Which biaxial strain in the (0001) plane gives WMoSeS3 (P3m1) a band gap of 0.534 eV, to within 0.010 eV? Runs with PBE in GPAW settle the question. All calculations use geometries relaxed beforehand with PBE+D3(BJ). Only the settings -1.6, -0.8, 0 and +0.8 % are available for runs.

A first calculation at 0 % gives 0.409 eV. The result falls short of the target. A second run at +0.8 % shows the direction and gives 0.247 eV. Drawing a straight line through the last two results puts the target near −0.62 %. The run at −0.8 %, the nearest setting, gives 0.532 eV. That meets the target within the tolerance. The search ends here, after three runs.